**Data on Ga4InAs5 (Imm2): biaxial strain in the (001) plane and the resulting minimum direct gap**

The question is which biaxial strain in the (001) plane gives Ga4InAs5 (Imm2) a minimum direct gap of 0.90 eV, within 0.01 eV. It is answered by calculations with mBJ, carried out in VASP. Each structure had first been relaxed with PBE. Calculations are available only at the following settings: -1, 0, +1 and +2 %.

The first setting tried is −1 %, and the value there is 0.93 eV. The first run was made at a setting at one end of the range, and its value was too high, so only settings on one side remain. The next run therefore uses 0 %, which gives 0.89 eV. The result agrees with the target of 0.90 eV within the tolerance, so the search stops here.